Here we have 12 films with (010) faces, and we want the one whose ionisation energy is 8.14 eV, within 0.10 eV. We'll compute ionisation energy candidate by candidate with HSE06@PBE in GPAW 26.7.0. Before any of this, the crystal structures were relaxed using PBEsol.

The table below collects the band gap of the candidates, as found in earlier calculations.

| candidate | crystal structure | film | band gap (eV) |
|---|---|---|---|
| Al2GaIn2As5(010) | Cm | 4.1 Å | 2.32 |
| PbCl2(010) | Pnma | 4.5 Å | 4.13 |
| AlAsN2O(010) | Cc | 11.6 Å | 3.64 |
| SnSiO4(010) | Cmmm | 6.4 Å | 3.33 |
| ZnSiS3(010) | Cc | 11.1 Å | 2.79 |
| Y2HfGeO7(010) | Cm | 13.9 Å | 5.31 |
| AlInP2(010) | Cm | 6.0 Å | 1.91 |
| Si2Sn(010) | Imm2 | 6.1 Å, H-capped | 1.71 |
| ZnCd2Te3(010) | Imm2 | 6.7 Å | 2.28 |
| PbF2(010) | Pnma | 7.7 Å | 5.70 |
| TaAlO4(010) | C2/c | 10.0 Å | 5.11 |
| Sn2PbO3(010) | P2_1/m | 7.9 Å | 1.55 |

For films with (010) faces, a larger band gap has mostly gone with a higher ionisation energy in earlier results, so that's a useful guide here.

1. Starting with AlAsN2O(010), the result is 7.30 eV.
2. This is too low. A crystal with a larger band gap is next. This is PbCl2(010), with a band gap of 4.13 eV. It gives 7.83 eV.
3. Too low. Next is TaAlO4(010), whose band gap is larger at 5.11 eV, and it gives 8.21 eV.

So the search stops here: this crystal is the one, found after three runs.